At which share of Sc replaced by Ga does the transverse speed of sound of Sc3AlN4 (C2/m) come to 4.7 km/s, within 0.1 km/s? Calculations with SevenNet-l3i5 in SevenNet are used to answer this. Runs are possible at 0, 33.3, 66.7 and 100 % only, so the answer has to be one of these settings.

At 66.7 %, the first run yields 4.1 km/s.

Since the value is below the target and a single run gives no direction, a second run follows at 33.3 %, giving 4.7 km/s.

With 4.7 km/s at 33.3 %, the target is met after two runs.